TaWN2 (P3m1): adjusting the strain along [0001] under uniaxial stress to reach a set density of states near the Fermi level

Suppose we need TaWN2 (P3m1) with a density of states near the Fermi level of 0.78 states/eV per atom, within 0.01 states/eV per atom. Which strain along [0001] under uniaxial stress achieves this? Calculations with r2SCAN in VASP 6.6.1 will tell. Calculations are available only at the following settings: -2, -1, 0, +1 and +2 %.

Starting at -2 %, the calculation yields 0.66 states/eV per atom. Here the first result is too low, and it came from an extreme setting. That leaves settings on one side only. Taking 0 % next, we obtain 0.73 states/eV per atom.

A straight line through the last two runs reaches the target at about +1.4 %. The nearest available setting is +1 %, which gives 0.76 states/eV per atom. Next, a straight line through the two latest points suggests about +1.7 %. The nearest available choice, +2 %, yields 0.78 states/eV per atom. Since this result is within the tolerance of the target, no further run is needed.